The task was to find the biaxial strain in the (001) plane at which the density of Cd3Te2S (Cm) reached 5.238 g/cm³, within 0.020 g/cm³. This was determined with PBE calculations in GPAW. The calculations could be set up at -2.4, -1.2, 0, +1.2 and +2.4 % and at no other settings.

The starting point was 0 %. The result was 5.353 g/cm³. Because stretching a crystal usually lowers its density, and because the value so far was too high, the search continued with +2.4 %. This run gave 5.204 g/cm³.

Since the results at 0 % and +2.4 % bracketed the target, the next run was at +1.2 %, between them. This gave 5.279 g/cm³. Although 5.238 g/cm³ fell between the results for +1.2 % and +2.4 %, neither was within the tolerance, and these two settings were adjacent. The closest run was +2.4 %, which gave 5.204 g/cm³. By linear interpolation, the target corresponded to about +1.9 %.